Which of 12 crystals that contain lanthanum has a band gap of 2.9 eV, to within 0.2 eV? Calculations with r2SCAN in VASP, one candidate at a time, answer this. The table below lists the volume per atom for each candidate, taken from earlier calculations.

| candidate | structure | volume per atom (Å³) |
|---|---|---|
| RbLaTa2O7 | P4/mmm | 15.393 |
| La3NbO7 | Cmcm | 14.935 |
| NaLaSn2O6 | I-42m | 12.888 |
| NaLaZrHfO6 | F-43m | 13.762 |
| NaLaZrHfO6 | Cm | 13.327 |
| NaLaSn2O6 | Fm-3m | 13.107 |
| LaInPt | P-62m | 24.002 |
| NaLaZr2O6 | Pmma | 13.562 |
| LaMg2 | Immm | 27.820 |
| La2ScAlO6 | C2/m | 12.079 |
| LaGa3Te4 | I422 | 28.290 |
| LaTaSn2O6 | Fm-3m | 15.917 |

For crystals that contain lanthanum, previous results suggest that the band gap is usually smaller when the volume per atom is larger. This steers the search.

We start with LaInPt, which gives 0.0 eV. Since the value is too low, a crystal with a smaller volume per atom comes next. That is NaLaZrHfO6 (F-43m), at 13.762 Å³, and it yields 3.2 eV. The last two results, taken on a straight line, reach the target at a volume per atom of approximately 14.722 Å³. The candidate closest to this value is La3NbO7 (14.935 Å³), for which the result is 3.3 eV. With La3NbO7, the result moves further from the target rather than closer, so the volume per atom alone cannot guide the search. We keep going. Since the value is too high, a crystal with a larger volume per atom comes next. That is LaTaSn2O6, at 15.917 Å³, and it yields 1.6 eV. The linear estimate from the last two results is a volume per atom of about 15.166 Å³. The closest remaining candidate is RbLaTa2O7, at 15.393 Å³, which gives 2.8 eV. This is the crystal we were looking for, so the search ends here.